### The biaxial strain in the (11-20) plane that gives GeTe (R3m) a chosen strain normal to the plane

At which biaxial strain in the (11-20) plane does GeTe (R3m) have a strain normal to the plane of 0.68 %, to within 0.07 %? We address this with PBEsol calculations in VASP. The set of possible settings was limited to -1.6, -0.8, +0.8 and +1.6 %.

We begin at +0.8 %. The result is -0.36 %. The result so far is too low. It is known that a crystal that is stretched in a plane usually gets thinner across it. The next run therefore uses -1.6 %. It gives 0.71 %.

The tolerance is met, and the search stops after two runs. An interpolation between the runs places an exact value of 0.68 % near -1.533 %.